### Finding the thickness of a film with (101) faces that gives GeO2 (rutile) the wanted minimum direct gap

The question is at which thickness of a film with (101) faces the minimum direct gap of GeO2 (rutile) reaches 5.4 eV, within 0.1 eV. I answered it with HSE06@PBE calculations in GPAW 26.7.0. The structures themselves come from an earlier relaxation with r2SCAN, not with the method used here. Keep in mind that runs are only possible at 4.8, 7.3, 9.7 and 12.1 Å, so the answer has to be one of those settings.

I started at 9.7 Å and got 3.7 eV.

The value is below the target, but a single run doesn't show the direction. A second run at 7.3 Å gives 4.1 eV.

That was a step in the right direction but too small. At 4.8 Å, further on, the result is 5.4 eV.

That's within the tolerance, so the search is done.